Target: a minimum optical phonon frequency of 198.76 cm⁻¹ for AlN (wurtzite), within 0.40 cm⁻¹. Setting varied: strain along [11-20] under uniaxial stress. Method: MEAM in LAMMPS 22 Jul 2025. Keep in mind that the calculations are available at -1, 0, +1 and +2 % and at no other settings.

A first calculation at 0 % returns 195.43 cm⁻¹.

The value is below the target. With only one point we cannot tell the direction, so we try +2 %, which gives 198.74 cm⁻¹. That result is close enough to the target, and the search ends.